For MgZnO2 (P-6m2), find the biaxial strain in the (0001) plane at which the density comes to 4.56 g/cm³ within 0.01 g/cm³. Each run is a calculation with PBEsol in VASP. The setting must be one of -3, -2, -1 and 0 %, as no other runs are possible.

The first run, at 0 %, gives 4.51 g/cm³. Next step: -2 %, chosen because the value is too low and stretching a crystal usually lowers its density. This run gives 4.61 g/cm³.

The straight line through the last two points meets the target near -1.0 %. Next, then, is -1 %, with 4.56 g/cm³. The search therefore ends here, after three runs, with a result close enough to 4.56 g/cm³.